It is to be found which of 12 crystals of the CdI2 type reaches a Fermi velocity of 3.664 ×10⁵ m/s to within 0.300 ×10⁵ m/s. For this, PBEsol calculations in VASP are run on one candidate at a time. Earlier calculations provide the volume per atom of every candidate, as shown below.

```
candidate  volume per atom (Å³)
ZrTe2                      28.5
AuPd2                      15.4
In2Cu                      20.1
MgSi2                      19.0
LiAu2                      15.7
Nb2Si                      17.2
VCo2                       10.9
Ta2Ge                      17.7
CoSi2                      11.9
CoGe2                      14.1
Fe2Pd                      12.7
Cr2C                        9.5
```

Earlier results for crystals of the CdI2 type show that those with a larger volume per atom mostly have a higher Fermi velocity. This trend is used to guide the choice of candidates.

A first calculation was made for Fe2Pd, giving 2.701 ×10⁵ m/s. To bring the result up, a candidate with a larger volume per atom is needed. The next calculation is for CoGe2, with a volume per atom of 14.1 Å³, and gives 3.772 ×10⁵ m/s. This is the crystal that was looked for, and no further candidates are examined. In total, two runs were required.